## Finding the biaxial strain in the (0001) plane that gives ZrTaNb2N4 (P3m1) a chosen density

We look for the biaxial strain in the (0001) plane at which ZrTaNb2N4 (P3m1) has a density of 10.00 g/cm³. A result within 0.04 g/cm³ of this counts as a match. All runs use r2SCAN in VASP. Before we look for an answer, keep in mind that calculations can only be run at a fixed set of settings, namely -2.4, -1.2, 0, +1.2 and +2.4 %.

The first run, at 0 %, gives 9.74 g/cm³. At this point the result is too low. Here a basic fact helps us: stretching a crystal usually lowers its density. Following it, we choose −2.4 % for the next run and obtain 10.11 g/cm³.

A linear estimate from the last two runs puts the target at about −1.7 %. The nearest setting we can use is −1.2 %, which gives 9.92 g/cm³. The search stops here with no match. A straight line between the results for −2.4 % and −1.2 % reaches 10.00 g/cm³ at about −1.7 %, but those two neighbouring settings are the nearest we can use, and neither result is within the tolerance. The closer one is −1.2 %, at 9.92 g/cm³.